Selecting from crystals of space group R-3m a crystal of given band gap

The task is to find one of 12 crystals of space group R-3m whose band gap is 1.609 eV, within 0.100 eV. The band gap is obtained from calculations with PBEsol+D3 in GPAW 26.7.0, made for a single candidate at a time. Before these calculations were made, the structures had been relaxed with a different method, PBE. What is known in advance is the mean atomic mass of each candidate, set out below.

```
candidate  mean atomic mass (u)
CaCdI2F2                   74.0
Sb                        121.8
CaMgI2F2                   59.4
CaZnI2F2                   66.2
KBiO2                      70.0
LaHgTe2                   148.7
Bi                        209.0
Cd2BiCl                   117.3
CaHgI2F2                   88.7
InCuO2                     52.6
Cd2AsCl                    83.8
KLaTe2                    108.3
```

Earlier results for crystals of space group R-3m show that those with a higher mean atomic mass mostly have a smaller band gap. This guides the choice among the candidates.

For the first candidate, Cd2BiCl, the band gap is found to be 0.000 eV. To raise the result, a crystal with a lower mean atomic mass is chosen, namely CaMgI2F2 at 59.4 u, and it yields 3.113 eV. A linear estimate through the last two points gives a mean atomic mass of about 87.4 u for the target. The remaining candidate closest to this is CaHgI2F2, with 88.7 u, and the calculation gives 2.267 eV. A straight line through the last two results puts the target at a mean atomic mass of about 111.5 u. Of the candidates left, KLaTe2 comes nearest, with 108.3 u, and it gives 1.615 eV. This is the crystal that was sought, and the search ends here.